Among 9 crystals of space group Pbca, the one with a lattice parameter a of 5.10 Å, within 0.05 Å, is sought. The lattice parameter a is calculated for one candidate at a time with LDA in CP2K 2026.2.

The following table gives the known mean atomic mass of each candidate.

\begin{tabular}{lr}
\hline
candidate & mean atomic mass (u) \\
\hline
ZnBi & 137.2 \\
CdAs & 93.7 \\
ZnSb & 93.6 \\
TiO2 & 26.6 \\
HgSb & 161.2 \\
MgSb & 73.0 \\
AgF2 & 48.6 \\
CdSb & 117.1 \\
ZnSn & 92.0 \\
\hline
\end{tabular}

Among crystals of space group Pbca, earlier results indicate that the lattice parameter a is mostly larger where the mean atomic mass is higher. This trend was used in selecting candidates.

A first calculation is performed for CdSb and yields a lattice parameter a of 6.43 Å.

As the value exceeds the target, a candidate with a lower mean atomic mass is chosen, namely AgF2 (48.6 u), which yields 5.15 Å.

As this value lies within the tolerance of the target, the search among the crystals was concluded with this candidate.